This search goes through 11 crystals with the half-Heusler structure to find a Young's modulus of 80 GPa, within 7 GPa. One candidate is calculated at a time, using PET-OMat-S in UPET 0.3.1.

Earlier calculations give the formation energy for each candidate, as listed below.

| candidate | formation energy (eV/atom) |
|---|---|
| AlGaAu | -0.33 |
| VRuSb | -0.20 |
| VCoSn | -0.13 |
| ZrCoP | -1.00 |
| HfAlPd | -0.53 |
| NiSiGe | -0.23 |
| VOsSb | -0.07 |
| TbNiSb | -0.90 |
| TaIrSn | -0.50 |
| MgCuSn | -0.19 |
| ZrCoAs | -0.88 |

Previous results for crystals with the half-Heusler structure suggest a link: a higher formation energy mostly comes with a lower Young's modulus. The choice of candidates follows this.

The search starts with VOsSb, which gives 71 GPa. The value lies below the target, so the next candidate needs a lower formation energy. MgCuSn, with -0.19 eV/atom, gives 78 GPa. The result meets the target value 80 GPa. This crystal is the one sought, found after two runs.